**A target band gap among crystals with the spinel structure**

We look for a band gap of 1.78 eV, within 0.20 eV, among 10 crystals with the spinel structure. The candidates are calculated one after the other with HSE06@PBE, run in GPAW 26.7.0. Before these calculations, each structure had been relaxed with PBEsol.

The mean atomic mass is already known for every candidate. It is listed below.

\begin{tabular}{lr}
\hline
candidate & mean atomic mass (u) \\
\hline
Cd2SiO4 & 45.3 \\
ZnAl2S4 & 35.4 \\
Rb2MoO4 & 47.3 \\
In2HgS4 & 79.8 \\
Cd2SnO4 & 58.2 \\
Lu2CdS4 & 84.4 \\
MgRh2O4 & 42.0 \\
Li2WO4 & 37.4 \\
Ag2WO4 & 66.2 \\
MgAl2O4 & 20.3 \\
\hline
\end{tabular}

Among crystals with the spinel structure, a higher mean atomic mass has mostly gone with a smaller band gap in earlier results. This helps us decide which candidate to try. We begin with MgRh2O4. Its band gap comes out as 2.99 eV. Too high. To bring the value down, we move to a higher mean atomic mass. The next candidate is Cd2SnO4 with 58.2 u, and it gives 1.68 eV. That value is near enough to the target, and we stop here with this crystal.